Finding the pressure at which AlAuTeSe (Pmm2) reaches a set lattice parameter a

The question is at which pressure the lattice parameter a of AlAuTeSe (Pmm2) comes to 4.0061 Å, within 0.0040 Å. The runs use PBE+D3(BJ) in VASP 6.6.1. The choice of setting is limited to 0, 2, 4, 6 and 8 GPa.

Start at 0 GPa. The run gives 4.0530 Å. The value is too high. We know that pressure usually shortens the lattice parameters. So we move to 2 GPa. The result is 4.0300 Å. From the last two runs, a straight line puts the target at about 4.1 GPa. At 4 GPa, the closest setting, the run gives 4.0081 Å. The target 4.0061 Å is met within the tolerance. The search ends here.